Sought is the biaxial strain in its plane at which SnSe (single layer) has a mean nearest-neighbour distance of 2.7116 Å (within 0.0020 Å). Calculations with SevenNet-l3i5 in SevenNet are used for this. Runs can be performed at the following settings only: 0, +1.5, +3 and +4.5 %.

At 0 %, a value of 2.7216 Å is found in the first run. Too high a value was returned by the first run, made at an extreme setting. This left settings on a single side, of which +3 % was taken next. It gave 2.7006 Å.

Linear estimation from the last two runs points to about +1.4 %, so +1.5 % is used as the nearest setting. This yields 2.7109 Å. Since the tolerance is satisfied, the search stops at this point, after three runs.